### Looking through crystals that contain lutetium for the target density

We search 8 crystals that contain lutetium for one with a density of 7.0 g/cm³, give or take 0.2 g/cm³, running r2SCAN in VASP for one candidate at a time. We already have the mean atomic mass of each candidate, listed here:

| candidate | mean atomic mass (u) |
|---|---|
| LuYSi2O7 (C2/c) | 39.3 |
| LuScC3N6 (Cm) | 30.9 |
| LuCo5 (P6/mmm) | 78.3 |
| KLuS2 (R-3m) | 69.5 |
| LuVPb2O6 (P4/mmm) | 73.6 |
| LuTaPb2O6 (P4/mmm) | 86.6 |
| LuY (P-3m1) | 131.9 |
| LuScTaNbO8 (P2) | 51.8 |

The choice follows a trend from earlier results: in crystals that contain lutetium, the mean atomic mass and density mostly rise together, so a higher mean atomic mass points to a higher density.

The calculation for LuYSi2O7, our first pick, gives 5.1 g/cm³. Since the value is too low, we try LuVPb2O6, which has a higher mean atomic mass (73.6 u). Result: 9.0 g/cm³. The linear estimate from the last two results points to a mean atomic mass near 56.0 u. The closest remaining candidate is LuScTaNbO8, at 51.8 u. Result: 7.1 g/cm³. This crystal fits 7.0 g/cm³, so the search closes after three runs.